In this exercise we look among 13 crystals that contain aluminium for one with a minimum direct gap of 4.5 eV, within 0.2 eV. The minimum direct gap is calculated for one candidate at a time with r2SCAN in VASP. The crystal structures used here had been relaxed beforehand with PBE.

The following table shows the known mean atomic mass of all candidates.

```
candidate           mean atomic mass (u)
SrZrAl2O6 (Imm2)                   32.88
LaTa2AlSe8 (C2)                    96.63
ScAl2GaN4 (Pm)                     28.08
ScAl3N4 (P-43m)                    22.74
Al4GeO8 (C2/m)                     23.73
La2AlCoO6 (P4/mmm)                 45.97
Al3In3AsP5 (Pmm2)                  54.60
LaAlO3 (Cm)                        42.78
AlIn3As4 (P-43m)                   83.89
Al2GaInCd2O8 (Pm)                  42.24
AlInO3 (R3c)                       37.96
AlNO4 (P3_121)                     17.50
RbAlO2 (Pna2_1)                    36.11
```

Among crystals that contain aluminium, earlier results show that the minimum direct gap is mostly smaller when the mean atomic mass is higher, which gives us a sensible order in which to test the candidates.

As a first candidate we take AlIn3As4, which gives 0.5 eV. The result lies below the target. Following the rule of thumb, we pick a crystal whose mean atomic mass is lower, namely SrZrAl2O6 (32.88 u), and obtain 4.0 eV. A straight line through the last two results puts the target at a mean atomic mass of about 25.59 u. Of the candidates left, Al4GeO8 is closest, at 23.73 u. It gives 4.5 eV. That makes this crystal the one sought, and no further candidates need to be checked.